## AlP (zinc blende): pressure required for a target volume per atom

For AlP (zinc blende), the pressure giving a volume per atom of 21.065 Å³ within 0.020 Å³ is sought by calculation (GFN1-xTB, tblite). The calculations can be done at 0, 0.5, 1 and 1.5 GPa and at no other settings.

The first calculation, at 0 GPa, yields 21.503 Å³. So far the value is too high. The next run uses 0.5 GPa, chosen because pressure lowers the volume per atom. It gives 21.346 Å³. Straight-line estimate: 1.39 GPa. Next run at the nearest available setting, 1.5 GPa. Result 21.061 Å³. That meets the target 21.065 Å³ within tolerance. Search stopped after three runs.